Calculations with PBE+D3(BJ), run in Quantum ESPRESSO 7.5, were set up to find the biaxial strain in the (0001) plane at which the elastic constant C12 of ZnSiN2 (R3m) reached 120 GPa, give or take 1 GPa. Only a fixed set of settings was available for the simulations: -1.5, -0.75, 0, +0.75 and +1.5 %.

A first calculation at 0 % yielded 114 GPa. The value was below the target, but one run gave no direction, so the next was made at -1.5 %, giving 127 GPa. A linear estimate from the last two runs put the target near -0.69 %, so the run was made at -0.75 %, the closest setting available. It gave 120 GPa. With that, the target of 120 GPa was met, and the search stopped.

The table that follows records all the runs in the order they took place.

| strain (%) | C12 (GPa) |
|---|---|
| 0 | 114 |
| -1.5 | 127 |
| -0.75 | 120 |